Searching crystals of space group Immm for a target volume per atom

Which of these 11 crystals of space group Immm has a volume per atom of 14.496 Å³, give or take 0.400 Å³? We go through them one by one, computing the volume per atom with PBEsol in VASP. For every candidate the mean atomic mass is already known, and here it is:

\begin{tabular}{lr}
\hline
candidate & mean atomic mass (u) \\
\hline
VW2Si6 & 65.2 \\
Mg3Zn2S5 & 36.4 \\
TiNb2VO8 & 34.4 \\
Ti4WN5 & 44.5 \\
Ti2VCN2 & 31.1 \\
Sb2S3 & 67.9 \\
Ti2MoN3 & 39.0 \\
CuAg3Sn2 & 104.1 \\
Hf2TiSnO8 & 54.3 \\
CrGa4 & 66.2 \\
TaW2N3 & 98.4 \\
\hline
\end{tabular}

What guides the choice is a trend in earlier results for crystals of space group Immm: where the mean atomic mass is higher, the volume per atom is mostly larger too.

1. We start with Ti2MoN3, and its volume per atom comes out as 9.475 Å³.
2. Since that is too low, CrGa4, with a higher mean atomic mass of 66.2 u, is next. Result: 16.600 Å³.
3. The linear estimate from the last two results is a mean atomic mass of about 58.2 u. Of those left, Hf2TiSnO8 is nearest, with 54.3 u, and it comes out at 11.832 Å³.
4. Drawing a straight line through the last two points, the target should sit near a mean atomic mass of 60.9 u. The closest remaining candidate is VW2Si6, at 65.2 u, which gives 13.102 Å³.

So here is where the search ends up. Going by the results so far and the rule we used to steer it, the crystal we want should have its mean atomic mass somewhere between 65.2 u and 66.2 u, but none of the untried candidates falls in that window. After four runs, the closest we got was the value of VW2Si6, at 13.102 Å³.